## Screening crystals that contain bromine by minimum direct gap

Using Quantum ESPRESSO 7.5 with HSE06, candidates from 8 crystals that contain bromine are calculated one by one until the minimum direct gap matches 4.98 eV within 0.04 eV. Before these calculations, the structures had been relaxed with another method, PBE.

The following table gives the mean atomic mass, which is known in advance for all candidates:

| candidate | structure | mean atomic mass (u) |
|---|---|---|
| Ag3BrCl2 | P-6m2 | 79 |
| Li3BrCl2 | P-6m2 | 29 |
| Na3BrCl2 | P-6m2 | 37 |
| K3BrCl2 | P-6m2 | 45 |
| LiBr | rock salt | 43 |
| CsKBr2 | R-3m | 83 |
| NaBr | rock salt | 51 |
| YBr3 | ReO3 type | 82 |

In earlier results for crystals that contain bromine, crystals with a higher mean atomic mass mostly show a smaller minimum direct gap. That is the rule used here to select candidates. First, Ag3BrCl2 is calculated, giving 2.06 eV. The result is too low, so the search moves to a lower mean atomic mass. For Li3BrCl2, with 29 u, the value is 5.74 eV. Drawing a straight line through the last two results gives a mean atomic mass of about 39 u. The closest remaining candidate is Na3BrCl2, at 37 u, which gives 5.01 eV. This crystal matches the target of 4.98 eV within the tolerance, so it is the one we were looking for.